Biaxial strain in the (010) plane as a control on the density of Si4Ge6SnPb (Pm)

Using PBE in GPAW 26.7.0, we look for the biaxial strain in the (010) plane that brings the density of Si4Ge6SnPb (Pm) to 5.19 g/cm³, allowing a tolerance of 0.02 g/cm³. Calculations are available only at the following settings: -4.5, -3, -1.5 and 0 %.

At 0 %, the initial run returns 4.87 g/cm³.

The current value is too low, and the physics offers a clear guide here: stretching a crystal usually lowers its density. Following this, the search turns to -1.5 %, where the value is 4.98 g/cm³.

The last two runs, joined by a straight line, point to roughly -4.4 %. At -4.5 %, the closest setting available, the value is 5.18 g/cm³.

The value falls within the tolerance, and the search stops here, having used three runs.

Taken together, the runs described above are shown in the table that follows, in the order they were completed.

```
strain (%)  density (g/cm³)
0                      4.87
-1.5                   4.98
-4.5                   5.18
```